The task is to find, among 10 crystals of space group Pm-3m, one with a bulk modulus of 57.0 GPa within 9.0 GPa. Candidates are calculated one after another using r2SCAN+rVV10 in the unnamed plane-wave code.

The following table gives the mean nearest-neighbour distance for each candidate, as found in earlier calculations.

| candidate | mean nearest-neighbour distance (Å) |
|---|---|
| Sn3PbTe4 | 3.19 |
| Ti4CN3 | 2.12 |
| Yb3SnO | 2.56 |
| SnPb3Te4 | 3.23 |
| Cd4N | 2.48 |
| Mg3ZnO4 | 2.11 |
| SnPb3O | 2.72 |
| Ti4C3N | 2.15 |
| Mg3SnO | 2.35 |
| Ca3SnO | 2.60 |

To guide the choice, we rely on earlier results for crystals of space group Pm-3m: where the mean nearest-neighbour distance is larger, the bulk modulus is mostly lower.

The search begins with SnPb3Te4, for which the result is 45.3 GPa. This is too low, so the next candidate should have a smaller mean nearest-neighbour distance: SnPb3O, with 2.72 Å. It gives 62.3 GPa. That matches the target of 57.0 GPa within the tolerance, and the search is complete after two runs.